Finding the pressure at which KCuH2O2 (C2) reaches a target effective electron mass

Here the pressure is varied until the effective electron mass of KCuH2O2 (C2) comes to 0.713 mₑ, allowing 0.008 mₑ either way. Each run is a PBE+D3(BJ) calculation in GPAW 26.7.0. All structures used here come from an earlier relaxation with PBEsol. Only the following settings can be run: 0, 2.5, 5 and 10 GPa.

The first calculation is at 0 GPa and yields 0.870 mₑ.

The first run used a setting at one end of the range, and its value came out too high. That leaves only the settings on one side, so the next run uses 2.5 GPa. It gives 0.809 mₑ.

From a straight line through the two most recent results, the target should be at about 6.4 GPa. The run at 5 GPa, as close as possible to that, gives 0.774 mₑ.

Fitting a straight line to the last two runs gives roughly 9.4 GPa. Taking the nearest available setting, 10 GPa, the result is 0.718 mₑ.

That falls within the tolerance around the target, which ends the search.